This search asks which of 10 crystals with the wurtzite structure reaches a band gap of 2.7 eV, within 0.1 eV. We use LAK in VASP 6.6.1 and calculate one candidate at a time. The structures themselves come from an earlier relaxation with r2SCAN, not from the method used for the properties. The mean atomic mass is already known for every candidate and is listed in the table below.

| candidate | mean atomic mass (u) |
|---|---|
| GaN | 41.87 |
| HgTe | 164.09 |
| ZnTe | 96.49 |
| GeSn | 95.67 |
| TaAs | 127.94 |
| AlN | 20.49 |
| CuF | 41.27 |
| HgSe | 139.78 |
| CdTe | 120.00 |
| GaSb | 95.74 |

Among crystals with the wurtzite structure, earlier results show that the band gap is mostly smaller when the mean atomic mass is higher. This guided which candidate we tried.

Our first choice is AlN, with a calculated band gap of 5.4 eV. We need to bring the value down, so the next crystal should have a higher mean atomic mass. We pick GeSn (95.67 u) and get 0.0 eV. The last two results define a straight line, which meets the target at a mean atomic mass of about 58.08 u. Of the remaining candidates, GaN with 41.87 u is nearest to this, and it gives 2.7 eV. That matches the target of 2.7 eV, and so this crystal is the one sought. The search took three runs in total.